This section describes a search: at which biaxial strain in the (001) plane does the minimum direct gap of SiGe5N8 (I-4) come to 1.96 eV, within 0.01 eV? The calculations were done with PBEsol, using VASP. Keep in mind that calculations can be run only at -0.75, 0, +0.75 and +1.5 %, so the answer has to be one of these settings.

At 0 %, the first calculation gives 2.14 eV. Too high so far. We need a second point to see the trend, and a run at +0.75 % gives 2.05 eV.

The last two points, joined by a straight line, suggest about +1.50 %. We take the nearest available setting, +1.5 %, which gives 1.96 eV. The result lies within the tolerance, which completes the search after three runs.

All runs from this section are summarised below, listed in the order in which they were done.

```
strain (%),minimum direct gap (eV)
0,2.14
0.75,2.05
1.5,1.96
```